At which biaxial strain in the (0001) plane does the volume per atom of CuAuSn2 (P3m1) come to 20.4 Å³, within 0.1 Å³? Calculations with r2SCAN in VASP are used to answer this. The available settings were limited to -3.6, -2.4, -1.2 and 0 %.

The search begins at 0 %, with a result of 20.7 Å³.
So far the result is too high, and because stretching a crystal usually gives it more volume, the search moves to -2.4 %. There the calculation gives 20.1 Å³.
Drawing a straight line through the last two results puts the target at about -1.2 %. Of the available settings, -1.2 % is nearest, and it gives 20.4 Å³.
With this value inside the tolerance, the search stops after three runs.